For SiO2 (P4_12_12), we want the shear strain between [001] and [110] that gives a band gap of 5.52 eV within 0.01 eV. Calculations with PBEsol in VASP settle this. Runs are possible only at the following settings: 0, +1.5, +3 and +4.5 %.

We start at 0 % and obtain 5.55 eV. An extreme setting was used first, and the result was too high. The remaining candidates all lie on one side of it. Next is +1.5 %, with a result of 5.54 eV.

A linear estimate from the last two runs puts the target near +4.5 %. We run at +4.5 %, the closest setting available, and get 5.47 eV. A straight line through the last two runs reaches the target at about +2.4 %. The nearest available setting is +3 %, which gives 5.52 eV. The run at +3 % gives 5.52 eV, which meets the target of 5.52 eV. This took four runs.